Here the biaxial strain in the (001) plane is varied until the density of VSn3Se2S6 (P2/m) comes to 4.80 g/cm³, allowing 0.01 g/cm³ either way. Each run is a PBE+D3(BJ) calculation in VASP. The set of settings is fixed at -1.6, -0.8, 0, +0.8 and +1.6 %, and runs outside that set are not possible.

A first run at 0 % comes out at 4.77 g/cm³.

So far the result is too low, and because stretching a crystal usually lowers its density, the search moves to −1.6 %. That run gives 4.83 g/cm³.

A linear estimate based on the last two runs suggests −0.80 %. The closest setting is −0.8 %, and the calculation there gives 4.80 g/cm³.

That falls within the tolerance around the target, which ends the search.